### Finding the thickness of a film with (110) faces at which CdTe (zinc blende) reaches a target band gap

Calculations with PBEsol in VASP are used to find the thickness of a film with (110) faces at which the band gap of CdTe (zinc blende) equals 1.191 eV to within 0.020 eV. Only the settings 7, 9.3, 11.6 and 13.9 Å were available for the runs.

First, 11.6 Å is tried, giving 1.289 eV. The value is too high. Which way to move is not yet known from one run, so 9.3 Å is tried next and gives 1.427 eV. Going the other way, the next run is at 13.9 Å and gives 1.202 eV. With this value inside the tolerance, the search is complete after three runs.